To find the pressure at which the lattice parameter b of Al4Ni (C2/m) comes to 2.676 Å (within 0.002 Å), I did a series of LDA calculations with VASP 6.6.1. Keep in mind that the calculations can only be done at 0, 5, 10 and 15 GPa.

First I tried 0 GPa and got 2.724 Å. With the current value too high, and given that pressure usually shortens the lattice parameters, the sensible next step was 10 GPa. It produced 2.699 Å.

A linear estimate from the last two runs gives about 19.2 GPa. Running at 15 GPa, the nearest setting available, gave 2.675 Å. That was close enough, so the search ended after three runs.